The aim is the pressure at which CaMgSO (R3m) has a minimum direct gap of 2.29 eV, within 0.01 eV. Runs with PBE in Quantum ESPRESSO are used to find it. The crystal structures were relaxed beforehand with PBEsol. The available settings are limited to 0, 2.5, 5 and 7.5 GPa.

The search starts at 2.5 GPa, which gives 2.31 eV. Too high, but the direction is not yet known, so the next run is at 5 GPa. It gives 2.37 eV. The value moved away from the target. A run at 0 GPa, in the opposite direction, gives 2.25 eV. Settings 0 GPa and 2.5 GPa are neighbours, and the target of 2.29 eV lies between their results. Neither result falls within the tolerance. The closest is 2.5 GPa, with 2.31 eV. A linear interpolation between the two reaches the target at about 1.7 GPa.